Search among crystals that contain fluorine for a given band gap

The question is which of 14 crystals that contain fluorine has a band gap of 2.793 eV, within 0.300 eV. The band gap is calculated with HSE06 in VASP, one candidate after the other. Structure relaxation was done with LDA prior to the calculations listed here. The mean atomic mass is already known for each candidate:

```
candidate           structure  mean atomic mass (u)
Ba2GaInO4F2            I4/mmm                  56.1
RbZnF3       cubic perovskite                  41.6
SnClF                P6_3/mmc                  57.7
Cs2NaFeF6               Fm-3m                  45.9
Sr2CaF6                 P-3m1                  36.6
Cs2NaAlF6               Fm-3m                  43.0
Cs2Tl2Br3F3               R3m                  97.1
CsBr2F                 P4/mmm                  77.9
Cs2NaBiF6               Fm-3m                  61.2
RbMgF3       cubic perovskite                  33.4
TiClF                P6_3/mmc                  34.1
Cs2In2Br3F3               R3m                  79.2
RbF                 rock salt                  52.2
Ba2ScGaO4F2            I4/mmm                  49.1
```

Earlier results for crystals that contain fluorine show that those with a higher mean atomic mass mostly have a smaller band gap. This guides the choice. First candidate: CsBr2F. Result: 3.121 eV. This is too high. So a crystal with a higher mean atomic mass is next: Cs2In2Br3F3, with 79.2 u. It gives 3.273 eV. Cs2In2Br3F3 goes the wrong way. The mean atomic mass alone does not decide the result. We continue. As the last result was too high, the search moved to a higher mean atomic mass and took Cs2Tl2Br3F3 (97.1 u), giving 2.854 eV. This is the crystal the search looked for.